# Pressure and the volume per atom of TiAl3 (I4/mmm)

Target: a volume per atom of 14.815 Å³ ± 0.050 Å³ for TiAl3 (I4/mmm). Setting varied: pressure. Method: PBEsol in VASP. Runs are available only at 0, 3, 6 and 9 GPa.

We begin at 3 GPa and obtain 15.178 Å³. Because pressure lowers the volume per atom, a value that is too high calls for a move toward 6 GPa. That run gives 14.830 Å³. The value falls inside the tolerance, and the search ends here.